At what thickness of a film with (010) faces does the surface energy of MoSiGe (Fdd2) come to 1.490 J/m² within 0.009 J/m²? I determined this with r2SCAN calculations in VASP. The available runs cover 4.4, 6.6, 8.8 and 11 Å and nothing in between.

The first run, at 8.8 Å, gives 1.517 J/m².

The value is too high. With a single run I cannot tell the direction, so I make a second run at 11 Å, which gives 1.494 J/m².

This lies close enough to the target of 1.490 J/m², and I stopped after two runs.